The aim is to find the biaxial strain in the (001) plane at which CaCdO2 (P4/mmm) has a volume per atom of 14.54 Å³, to within 0.03 Å³. Runs are made with PBE in VASP. Only the following settings can be run: 0, +1.2, +2.4 and +3.6 %.

At +2.4 % the result is 14.32 Å³.

Current value: too low. Because stretching a crystal usually gives it more volume, the search moves toward +3.6 %. Result: 14.55 Å³. That is close enough to the target 14.54 Å³, and the search ends after two runs.